# The biaxial strain in the (0001) plane at which ZrSnO3 (R3m) reaches a given maximum zone-centre phonon frequency without LO shift

We seek the biaxial strain in the (0001) plane at which ZrSnO3 (R3m) has a maximum zone-centre phonon frequency without LO shift of 590 cm⁻¹, to within 2 cm⁻¹, and determine it with PBEsol calculations in the unnamed code. Calculations are available only at the following settings: -1, -0.5, 0, +0.5 and +1 %.

Starting at 0 %, we find 581 cm⁻¹.

This is too low, and a single run does not tell us in which direction to move, so a second run is made at -0.5 %. It gives 591 cm⁻¹.

That is within the tolerance, and the search stops here.